### Tuning the lattice parameter c of BaHfTi2O7 (Imma) by pressure

For BaHfTi2O7 (Imma), the pressure is sought at which the lattice parameter c equals 10.3713 Å within a tolerance of 0.0200 Å. The lattice parameter c is calculated with r2SCAN using the unnamed plane-wave code. Calculations are available only at 0, 4, 8, 12 and 16 GPa.

At 0 GPa, the starting point, the calculation gives 10.6327 Å. Because pressure usually shortens the lattice parameters, a value that is too high points to 4 GPa as the next setting. This run gives 10.5381 Å. A straight line through the two most recent results suggests the target near 11.1 GPa. The closest available setting is at 12 GPa, and there the value is 10.3813 Å. This is within the tolerance of the target, and the search ends here.